At which biaxial strain in the (001) plane does ZrTi3O8 (Immm) attain a band gap of 1.84 eV, to within 0.01 eV? This was determined from WC calculations performed with ABINIT. These calculations were performed on structures relaxed earlier with r2SCAN. Calculations are available only at the following settings: -1, 0, +1 and +2 %.

The first run, at 0 %, gives 1.95 eV. The result is too high. Because one run does not reveal the trend, a further calculation at −1 % was carried out, giving 2.00 eV.

A straight line through the last two runs reaches the target at about +2.2 %. The nearest available setting, +2 %, gives 1.84 eV. At +2 %, the result of 1.84 eV lies within the tolerance, and the search ends after three runs.